The question considered here is which biaxial strain in the (100) plane brings the density of ReSb4 (P-1) to 8.620 g/cm³, to within 0.010 g/cm³. It is answered by calculations in VASP with PBEsol. Runs were possible at -1, -0.5, 0, +0.5 and +1 % only, and the discussion below is confined to these settings.

A first run is made at 0 %, yielding 8.589 g/cm³. At -1 %, the calculation gives 8.704 g/cm³. This setting was selected because the preceding value was too low and because stretching a crystal usually lowers its density. Linear estimation from the two latest runs suggests a setting of about -0.27 %. The nearest available choice, -0.5 %, is calculated next and yields 8.647 g/cm³. The search ends without a setting that meets the tolerance. The settings -0.5 % and 0 % are adjacent, and their results enclose the target of 8.620 g/cm³, but both lie outside the permitted deviation. The closest result is that of -0.5 %, namely 8.647 g/cm³. Interpolating linearly between the two gives an estimate of about -0.27 %.